At which share of Te replaced by Se does the volume per atom of MgZnCd2Te4 (I-4) reach 29.2 Å³, within 0.3 Å³? Calculations with PBEsol in the unnamed code answer this. Calculations can be done at 0, 25, 50, 75 and 100 % and at no other setting.

The first run, at 75 %, gives 27.5 Å³. This is too low, and one run does not show which way to go, so a second run is made at 25 %. It gives 30.6 Å³. A linear estimate from the last two runs puts the target at about 48 %. The nearest available setting, 50 %, gives 29.0 Å³. This is within the tolerance, and the search ends.